For Ba2TaBiO6 (C2/m) we are looking for the pressure that gives a volume per atom of 14.86 Å³, with a tolerance of 0.05 Å³. The calculations use PBEsol in the unnamed code. Keep in mind that runs are possible only at -2, -1, 0, 0.3, 0.7, 1.5, 3, 5, 7.5 and 10 GPa, and at no other setting.

Starting at -2 GPa, we get 15.76 Å³. Here the physics tells us where to go: pressure lowers the volume per atom. Our value is too high, so we step to 1.5 GPa and get 15.35 Å³. From the last two runs, a linear estimate says about 5.68 GPa. We go to 5 GPa, as close as we can get, and the result is 14.99 Å³. A straight line through the two most recent points crosses the target at about 6.26 GPa. Running at the nearest setting, 7.5 GPa, gives 14.76 Å³. So the search ends without a setting that works. The results for 5 GPa and 7.5 GPa sit on either side of 14.86 Å³, and each is outside the tolerance. Of the two, 7.5 GPa comes closest, with 14.76 Å³. Drawing a straight line between them, we would reach the target at roughly 6.41 GPa.